The aim is to find, among 9 crystals of three elements, a crystal whose mean nearest-neighbour distance comes to 2.211 Å within 0.030 Å. The mean nearest-neighbour distance of one candidate at a time is calculated with PBE in Quantum ESPRESSO.

The table below gives the mean atomic mass of each candidate, which was already known before the search began.

```
candidate,structure,mean atomic mass (u)
LiBiF6,R-3,41.2
TaNb2N3,Cmcm,68.1
NbV3N4,Pm-3m,37.7
Ti3VO8,P-4m2,26.9
CdPbSe2,I4/mcm,119.4
ZrGe2Sn,P3m1,88.8
Mn6PdIr,P-6m2,78.5
Al3InP4,R3m,40.0
Ge3Sn3N8,R3,49.0
```

In earlier results for crystals of three elements, a larger mean nearest-neighbour distance mostly appears together with a higher mean atomic mass, and the search used this relation to decide which candidates to calculate.

The search starts with Ti3VO8, whose mean nearest-neighbour distance comes out at 1.933 Å. Since the value lies below the target, the search moves to a higher mean atomic mass and takes Ge3Sn3N8 (49.0 u), which yields 1.911 Å. The result for Ge3Sn3N8 moved away from the target, against the rule of thumb, which shows that the mean atomic mass is not all that matters. The search continues from here. Since the value lies below the target, the search moves to a higher mean atomic mass and takes Mn6PdIr (78.5 u), which yields 2.430 Å. A linear estimate from the last two results suggests a mean atomic mass of about 66.1 u. Among the crystals not yet calculated, TaNb2N3 is the closest, at 68.1 u, and its result is 2.210 Å. This crystal is the one that was looked for, and the search stopped here.